Calculations with LDA in VASP are used to find the biaxial strain in the (001) plane that brings the volume per atom of CrNiO4 (Cmcm) to 10.60 Å³, within 0.02 Å³. Calculations can be done at -0.8, 0, +0.8 and +1.6 % and at no other setting.

The first run, at -0.8 %, gives 10.38 Å³. It is known that stretching a crystal usually gives it more volume. With the current value too low, the search continues at 0 %, which yields 10.47 Å³. The last two runs, joined by a straight line, point to about +1.16 %. At +0.8 %, the nearest setting available, the result is 10.56 Å³. The last step went the right way but not far enough, so the next run is at +1.6 %, further on. It gives 10.65 Å³. The search ends without a setting within the tolerance. Between +0.8 % and +1.6 %, which are adjacent, the result crosses 10.60 Å³, and +0.8 % comes closest with 10.56 Å³. Interpolating linearly between them gives roughly +1.16 %.